Tuning the in-plane stress of Zr3HfO8 (Pm) through the biaxial strain in the (001) plane

The target for Zr3HfO8 (Pm) is an in-plane stress of -3.7 GPa, within 0.7 GPa. The setting to find is the biaxial strain in the (001) plane, and PBEsol calculations in VASP are used for it. Only a fixed set of settings can be run here: -2.4, -1.2, +1.2 and +2.4 %.

The first run, at +1.2 %, gives 3.0 GPa. We are too high at the moment. Since more stretching needs more tensile stress, -2.4 % is the sensible next step. It comes out at -7.3 GPa. A linear estimate from the last two points puts the target near -1.1 %. We run the closest available setting, -1.2 %, and get -3.4 GPa. Close enough to the target of -3.7 GPa. The search ends after three runs.